**Finding the pressure that gives Al3CoNiCu (Cmcm) a chosen mean nearest-neighbour distance**

For Al3CoNiCu (Cmcm), the question is which pressure brings the mean nearest-neighbour distance to 2.4113 Å, within 0.0020 Å. Runs with PET-OMAD-S in UPET settle it. Calculations are available only at the following settings: 0, 3, 6 and 9 GPa.

At 6 GPa, the starting point, the result is 2.3996 Å. It helps here to recall that pressure usually brings the atoms closer together. The value obtained so far is too low, so the next run uses 0 GPa, on the side this indicates, and yields 2.4252 Å. By a linear estimate from the two latest runs the target lies at about 3.3 GPa, so the next run is made at 3 GPa, the nearest setting available. It gives 2.4119 Å. This is close enough to the target, and no further run is needed.